A search among crystals of space group Fd-3m for a given lattice parameter a

The goal is a lattice parameter a of 11.2436 Å, within 0.0700 Å. We test 13 crystals of space group Fd-3m one by one, using LDA in the unnamed code. Below, each candidate appears with its known mean atomic mass.

```
candidate	mean atomic mass (u)
Y2Ru2O7	44.7
SnSe2	92.2
MnNiS2	44.4
SnS2	60.9
TiO2	26.6
PtTe2	150.1
MgNiS2	36.8
SnTe2	124.6
HfTe2	144.6
FeNiS2	44.7
CdNiS2	58.8
Y2Pt2O7	61.8
TiTe2	101.0
```

Earlier results for crystals of space group Fd-3m show that a higher mean atomic mass mostly goes with a larger lattice parameter a. This guides the choice.

1. A first calculation, for Y2Pt2O7, gives 10.0530 Å.
2. Below the target, the search moves to a higher mean atomic mass and takes SnTe2 (124.6 u). This gives 11.2390 Å.

It meets the target within the tolerance. The search ends after two runs.